# Tuning the minimum optical phonon frequency of Ba2TiSnO6 (P4/mmm) through the biaxial strain in the (001) plane

Target: a minimum optical phonon frequency of 107.9 cm⁻¹ for Ba2TiSnO6 (P4/mmm), within 1.0 cm⁻¹. The biaxial strain in the (001) plane is varied in rigid-ion Morse runs with LAMMPS. Runs are possible only at 0, +1.5, +3 and +4.5 %.

At +4.5 %, the first run gives 85.5 cm⁻¹.

The opening run took the outermost setting and fell short of the target. This leaves a single direction open. Moving to +3 % gives 94.3 cm⁻¹.

The linear estimate from the last two runs is about +0.7 %, so the next run is at 0 %, the nearest setting: 108.4 cm⁻¹.

This is within tolerance of the target, so the search ends.